Among 11 films that contain lanthanum, we look for one with a band gap of 3.633 eV within 0.100 eV, calculating candidates one at a time with PBE in VASP 6.6.1.

Previously calculated mean nearest-neighbour distances of the candidates are given in the table below.

```
candidate      crystal structure                    film  mean nearest-neighbour distance (Å)
LaNO4(110)              I4_1/amd                   5.0 Å                                 1.56
La2LuYO6(010)                 Cm                   3.8 Å                                 2.17
LaY3P4(100)               I4/mmm                  11.6 Å                                 2.82
La2WO6(11-20)                R-3                  12.8 Å                                 2.01
La2CdSi(010)                Amm2                   9.1 Å                                 2.91
LaCuO2(11-20)               R-3m                   5.8 Å                                 1.94
LaCoSi(100)                    –  8 Å, Si at the surface                                 2.46
LaZn(110)              CsCl type                  10.6 Å                                 3.16
LaTiSi2(010)              Pmc2_1                  18.9 Å                                 2.61
LaBO3(010)                P2_1/m                   5.1 Å                                 1.57
LaCl3(0001)               P6_3/m                   8.8 Å                                 2.81
```

Previous results for films that contain lanthanum link a larger mean nearest-neighbour distance mostly to a smaller band gap, and the choice is based on this.

1. The first candidate, La2CdSi(010), gives 0.000 eV.
2. This is too low, so a crystal with a smaller mean nearest-neighbour distance follows: LaBO3(010) (1.57 Å), which gives 3.568 eV.

This result is within tolerance of the target, so this is the crystal sought.